Among 8 crystals of four elements, the search looks for one with an electron–phonon coupling constant of 0.361, within 0.010. Each candidate is calculated separately with PBEsol in the unnamed plane-wave code.

For each candidate, the Drude plasma energy is already known from earlier calculations:

```
candidate   structure  Drude plasma energy (eV)
TaNbCN            R3m                     7.064
NbMo2CN2         P3m1                     3.988
HfTiSi3Ge          C2                     5.323
WMoSiGe          P3m1                     3.596
Zr2HfCN2       I4/mmm                     6.798
ZrHfTa2Si2       Fmm2                     3.996
AgAuPd2Sn2      P-3m1                     5.984
TiTa2CN2        P-6m2                     4.495
```

Among crystals of four elements, a higher Drude plasma energy mostly goes with a larger electron–phonon coupling constant, according to earlier results. This guides the choice of candidates. For TaNbCN, the first candidate, the result is 0.760. With the value too high, ZrHfTa2Si2 follows, with a lower Drude plasma energy of 3.996 eV. It yields 0.363. This crystal meets the target of 0.361, found after two runs.